### Selecting from crystals of four elements by transverse speed of sound

Using UPET 0.3.1 with PET-OMat-S, we calculate the transverse speed of sound of 12 crystals of four elements, one at a time, until one reaches 2.188 km/s within 0.100 km/s.

The table below lists the mean nearest-neighbour distance for every candidate, taken from earlier calculations.

| candidate | mean nearest-neighbour distance (Å) |
|---|---|
| La2Ni4SiGe3 (Amm2) | 2.5162 |
| ScAl2GaN4 (Pm) | 1.9271 |
| VAlSiC (R3m) | 2.1671 |
| Mn2Cd4Se3S3 (P3m1) | 2.5383 |
| ZnSn5Se5S (Pm) | 2.6589 |
| TiTaAl2C4 (C2/m) | 2.1560 |
| Y2Au2GeSn (P3m1) | 2.8330 |
| NiAgAsCl (R3m) | 2.4494 |
| CdCu2PbTe4 (I-42m) | 2.6776 |
| VCrMo4N6 (P3m1) | 2.1275 |
| Cd2Sn2As3P (C2) | 2.6101 |
| Sc4GaInN6 (Pmmn) | 2.2107 |

In earlier results for crystals of four elements, candidates with a larger mean nearest-neighbour distance were mostly those with a lower transverse speed of sound. This informs which one we try next. Starting with VAlSiC, we obtain a transverse speed of sound of 4.560 km/s. The value is above the target. The next candidate should have a larger mean nearest-neighbour distance. Cd2Sn2As3P has 2.6101 Å, and it gives 2.123 km/s. The search ends here, since this crystal is the one that matches 2.188 km/s.